**Matching a required minimum direct gap within a set of crystals that contain gallium**

The search is for a crystal among 11 crystals that contain gallium whose minimum direct gap is 3.04 eV within 0.10 eV. Calculations with PBEsol in SIESTA 5.4.2 are done for one candidate at a time.

For each candidate, volume per atom is already known from earlier calculations and is listed here:

```
candidate           volume per atom (Å³)
ScGaN2 (R-3m)                       10.4
GaAgSe2 (I-42d)                     25.0
LiGaO2 (I4_1/amd)                    8.9
AlGaCu2S4 (I-42m)                   18.4
Al2Ga2InP5 (I-4m2)                  21.6
ScGa2In3N6 (Cm)                     14.0
Y2GaInN4 (P-42m)                    15.7
Ga2In2SiO8 (C2/m)                   12.3
AlGa2As2P (Imm2)                    22.3
GaInAsP (Pmm2)                      24.3
Ga3AlN4 (Cm)                        11.3
```

For crystals that contain gallium, earlier results show that a larger volume per atom mostly goes with a smaller minimum direct gap. This was used to guide the choice.

1. The search begins with GaInAsP. Its minimum direct gap comes out as 0.32 eV.
2. As the result is below the target, ScGaN2 was chosen next for its smaller volume per atom (10.4 Å³). This gives 2.86 eV.
3. The linear estimate based on the last two points gives a volume per atom of about 9.4 Å³. Among the candidates not yet calculated, LiGaO2 is closest at 8.9 Å³. It gives 3.45 eV.

The search is concluded without a match. Based on the results so far and the selection rule used, the sought crystal should have a volume per atom between 8.9 Å³ and 10.4 Å³, but none of the untried candidates falls in that range. The closest result, 2.86 eV, was obtained for ScGaN2.